The question addressed by these PET-MAD-S 1.6 calculations in UPET is at which strain along [110] under uniaxial stress the uniaxial stress of In3CuAs2Se2 (P-4m2) equals -0.649 GPa, within a tolerance of 0.100 GPa. Only the settings -3, -1.5, +1.5 and +3 % were available for the runs.

Starting from +3 %, the first result is 1.242 GPa. At this point the result is too high. It is known that more stretching needs more tensile stress. This points the search toward -1.5 %, where the value is -0.624 GPa. This is within the tolerance of the target, so the search ends here.